The mean nearest-neighbour distance of ZrHf3N2 (Amm2) as a function of biaxial strain in the (100) plane

The aim is to determine at which biaxial strain in the (100) plane the mean nearest-neighbour distance of ZrHf3N2 (Amm2) reaches 2.2205 Å, within 0.0020 Å. This is addressed with calculations at the PBE level in VASP. Calculations are available only at -1.5, -0.75, 0, +0.75 and +1.5 %.

Initially, a run is made at 0 %. It returns 2.2392 Å. Stretching a crystal usually moves its atoms apart, as is known. As the value so far is too high, the search continues with −1.5 %, which produces 2.2022 Å. On a linear estimate from the last two points, the target would be met at about −0.76 %. A run at −0.75 %, the nearest setting available, gives 2.2207 Å. This result, 2.2207 Å at −0.75 %, lies within the tolerance, and the search is concluded after three runs.